Which of 11 crystals that contain barium has a formation energy of −0.6174 eV/atom within 0.1000 eV/atom is determined by r2SCAN calculations in VASP, one candidate at a time.

Earlier calculations provide the volumes per atom below for the candidates.

| candidate | structure | volume per atom (Å³) |
|---|---|---|
| Ba3Ti2PbO9 | Cmmm | 13.737 |
| Ba2YTaO6 | P4/mmm | 15.254 |
| BaFe2As2 | I4/mmm | 19.486 |
| BaRh2As2 | I4/mmm | 21.407 |
| BaRh2Ge2 | I4/mmm | 21.381 |
| Ba4Y2ScInSe10 | Cm | 29.880 |
| BaAlGeF | P4/nmm | 22.031 |
| Ba2HfO4 | I4/mmm | 16.787 |
| BaPb2 | CdI2 type | 37.991 |
| Ba2Li2CS | P-6m2 | 21.935 |
| Ba3Ca | P6_3/mmc | 59.797 |

In crystals that contain barium, earlier results link a larger volume per atom mostly to a higher formation energy. This trend guides which candidate comes next. The first candidate is BaRh2As2, with a formation energy of −0.9464 eV/atom. To raise the result, BaAlGeF is chosen for its larger volume per atom of 22.031 Å³. It gives −1.9137 eV/atom. With BaAlGeF, the result moved away from the target despite its volume per atom. The volume per atom is thus only a partial guide, and the search proceeds. Since the value falls short of the target, BaPb2 follows, with a larger volume per atom (37.991 Å³) and a result of −0.6570 eV/atom. This crystal satisfies the target within tolerance and is the one sought.